## Strain normal to the plane of Sr2PdO3 (Immm) and the biaxial strain in the (100) plane required for a given value

Calculations with MACE-MPA-0 in MACE are carried out at several values of the biaxial strain in the (100) plane until the strain normal to the plane of Sr2PdO3 (Immm) lies within 0.100 % of 0.547 %. Calculations are available at the following settings only: -1.5, -0.75, +0.75 and +1.5 %.

At -1.5 %, the starting point, the result is 1.086 %. The value so far is too high. Since a crystal that is stretched in a plane usually gets thinner across it, the next setting is -0.75 %, which gives 0.522 %. The result meets the target within the tolerance, and the search stops here, after two runs.